### Finding the share of Sn replaced by Ge at which Sn2SeS3 (R-3m) reaches a target maximum zone-centre vibration frequency

Calculations with PET-OMAD-S in UPET 0.3.1 were used to determine the share of Sn replaced by Ge at which Sn2SeS3 (R-3m) attains a maximum zone-centre vibration frequency of 338.3 cm⁻¹, within 3.0 cm⁻¹. Within this study, runs can be made at 25, 50, 75 and 100 % and at no other setting.

We started at 75 %, which gives 330.7 cm⁻¹. To establish a direction after this too-low value, we calculated at 50 %, obtaining 325.9 cm⁻¹. The last step went the wrong way, so the next run was made on the other side, at 100 %. It gives 343.6 cm⁻¹. Neither 75 % nor 100 %, which are neighbouring settings, gives a result within the tolerance, although the target of 338.3 cm⁻¹ lies between their values. The closest result is that of 100 %, namely 343.6 cm⁻¹. A linear estimate between the two points gives about 90 %.